The task: find the strain along [110] under uniaxial stress at which the density of NbCo2Pt (P4/mmm) comes to 13.232 g/cm³, within 0.010 g/cm³. The runs use PBEsol in VASP. The choice of settings is fixed. Calculations can be done at -2, -1, 0, +1 and +2 %, and at no other values.

At 0 %, the first run gives 13.114 g/cm³. Here the result is too low. It is known that stretching a crystal usually lowers its density. Following this, we try -1 %. It yields 13.174 g/cm³.

Draw a straight line through the last two results. It hits the target at about -2.0 %. We run the nearest setting, -2 %, and get 13.235 g/cm³. It meets the tolerance. In total the search took three runs.